Strain along [100] under uniaxial stress required for a target minimum direct gap in BaSrSb4O12 (P2/m)

Calculations with HSE06@PBE, carried out in GPAW 26.7.0, were used to determine the strain along [100] under uniaxial stress at which the minimum direct gap of BaSrSb4O12 (P2/m) equals 4.63 eV within 0.01 eV. The crystal structures were relaxed beforehand with PBEsol. Calculations are available only at the following settings: 0, +0.75, +1.5 and +2.25 %.

The search begins at 0 %, where the result is 4.70 eV. The search began at the end of the range of settings. That result exceeded the target, which leaves settings in only one direction. Accordingly, +0.75 % followed, with a result of 4.66 eV. On a straight line through the last two results, the target lies at approximately +1.31 %. At +1.5 %, the closest available setting, the value is 4.61 eV. The search ends without a match. Settings +0.75 % and +1.5 % are neighbours, and their results bracket 4.63 eV, yet both fall outside the tolerance. Linear interpolation places the target at roughly +1.20 %. The nearest result is that of +1.5 %, namely 4.61 eV.